# Finding the pressure that gives Cd3Te2Se (I-4m2) the wanted lattice parameter c

Task: find the pressure at which the lattice parameter c of Cd3Te2Se (I-4m2) reaches 19.0003 Å, within 0.0300 Å. Each trial is a PBEsol calculation in VASP. The settings that can be run are 0, 1.5, 3 and 4.5 GPa, and nothing in between.

The first run, at 4.5 GPa, gives 18.3892 Å. So far the result is too low, and it is known that pressure usually shortens the lattice parameters. The search therefore continues with 1.5 GPa and obtains 18.7675 Å. The last two runs, joined by a straight line, point to about −0.3 GPa. At 0 GPa, the nearest setting available, the result is 18.9847 Å. The target of 19.0003 Å is now met within the tolerance, and the search is complete.